The question is at which biaxial strain in the (110) plane the volume per atom of TiAlIrRu (P4mm) reaches 14.232 Å³, within 0.030 Å³. We answer it with PBEsol calculations in VASP. Keep in mind that the calculations are available at 0, +1.2, +2.4 and +3.6 % and at no other settings.

A first calculation at 0 % returns 13.796 Å³. The current value is too low, and stretching a crystal usually gives it more volume. This points to +1.2 % as the next setting. The run gives 14.008 Å³. Drawing a straight line through the last two results, the target falls at about +2.5 %. The nearest setting we can use is +2.4 %. It gives 14.219 Å³. That meets the target: at +2.4 % the value is 14.219 Å³.